Reaching a target lattice parameter c in SrSc2SnO6 (R32) by adjusting the pressure

The target is a lattice parameter c of 13.74 Å for SrSc2SnO6 (R32), with a tolerance of 0.03 Å. Runs with PBE in SIESTA are made at different values of the pressure until it is met. No settings other than 0, 4, 8 and 12 GPa can be run.

A first run at 0 GPa gives 14.19 Å. The value so far is too high. It is known that pressure usually shortens the lattice parameters. The next run therefore uses 8 GPa, which gives 13.73 Å.

This meets the target of 13.74 Å within the tolerance. Two runs were needed in total. Between the runs, the value would equal 13.74 Å at roughly 7.83 GPa.